We search 12 crystals that contain oxygen for one with a density of 6.97 g/cm³ to within 0.20 g/cm³, computing each candidate in turn with PBE in the unnamed plane-wave code. The following table gives the known mean atomic mass of every candidate.

```
candidate  structure  mean atomic mass (u)
Hf2O3             Pc                  81.0
Zn2SnO3       Cmc2_1                  49.6
TaHO2          P-6m2                  53.5
ZrSi2O6       I4/mmm                  27.0
Li3Ta2O       P4/mmm                  66.5
Ta4NiO11       P-31m                  59.9
In3BiO3          R3m                  85.9
Al3GaO6           R3                  24.7
NaTaO         P4/mmm                  73.3
SnBi2O          Cmmm                 138.2
SrIn4O3        Im-3m                  74.4
GdY2O2        P6/mmm                  73.4
```

Earlier results for crystals that contain oxygen show that a higher mean atomic mass mostly goes with a higher density, which guides the choice of candidates. We start with GdY2O2, which gives 3.92 g/cm³. Since the value lies below the target, we choose SnBi2O, a crystal with a higher mean atomic mass (138.2 u). It returns 9.97 g/cm³. This is too high, so a crystal with a lower mean atomic mass follows: In3BiO3, with 85.9 u. It gives 6.91 g/cm³. This crystal meets the target of 6.97 g/cm³ within the tolerance, so the search stops here.